The target is a density of states near the Fermi level of 1.01 states/eV per atom, within 0.03 states/eV per atom, and the candidates are 11 crystals that contain iridium. Calculations with PBE in the unnamed plane-wave code are run for one candidate after another.

Before the search begins, the mean nearest-neighbour distance of each candidate is taken from earlier calculations and listed in the table that follows.

```
candidate    structure  mean nearest-neighbour distance (Å)
Ir4Si3Ge            Pm                                 2.44
IrRu2             Immm                                 2.70
Ti3Ir3SiGe2         P3                                 2.51
Ti3Ir            Pm-3n                                 2.58
NiPdIr2Si4          Pm                                 2.39
Mn3Ir         P6_3/mmc                                 2.46
Ta2Pt3Ir3B2       P4mm                                 2.22
K2IrMoO6        P4/mmm                                 2.11
NiIrW2            Pmmm                                 2.66
TiAlIr2         P4/mmm                                 2.68
TaCo3Ir3Mo          Pm                                 2.60
```

Earlier results for crystals that contain iridium show that those with a larger mean nearest-neighbour distance mostly have a higher density of states near the Fermi level. The next candidate is chosen with this in mind. The first crystal to be calculated is TiAlIr2, and the result is 0.40 states/eV per atom. Since the value is too low, a candidate with a larger mean nearest-neighbour distance is chosen next. This is IrRu2, whose mean nearest-neighbour distance is 2.70 Å, and its result is 1.00 states/eV per atom. This crystal is the one that was looked for, so the search ends here.